We want to find the pressure at which Si2GeSnO8 (Imm2) has a mean nearest-neighbour distance of 1.798 Å, give or take 0.002 Å. The runs use PBEsol in GPAW 26.7.0. The set of settings that can be run is fixed to 0, 5, 10 and 15 GPa.

At 5 GPa, the first calculation comes out at 1.803 Å. The result so far is too high. Since pressure usually brings the atoms closer together, the next run moves to 15 GPa, which gives 1.787 Å. A straight line through the last two runs reaches the target at about 8.1 GPa. The nearest available setting is 10 GPa, which gives 1.795 Å. Neither 5 GPa nor 10 GPa gives a result within the tolerance, although the target 1.798 Å lies between them and no setting sits in between. We report 10 GPa as the closest, with 1.795 Å. Drawing a straight line between the two results suggests the target would be reached near 8.1 GPa.

The runs described above are collected below in the order they were made.

| pressure (GPa) | mean nearest-neighbour distance (Å) |
|---|---|
| 5 | 1.803 |
| 15 | 1.787 |
| 10 | 1.795 |